Search over share of I replaced by F for a set transverse speed of sound in RbI (rock salt)

This brief seeks the share of I replaced by F that brings the transverse speed of sound of RbI (rock salt) to 1.318 km/s within 0.040 km/s, using PBEsol in VASP 6.6.1. Only the following settings can be calculated: 0, 25, 75 and 100 %.

Starting at 100 % gives 1.926 km/s. The search began at one end of the range, where the value came out too high. Moving to the only side left, 75 % gives 1.625 km/s.

Not yet far enough, so the search continues to 25 %, which gives 1.315 km/s. The result is close enough to the target, and no further runs are needed.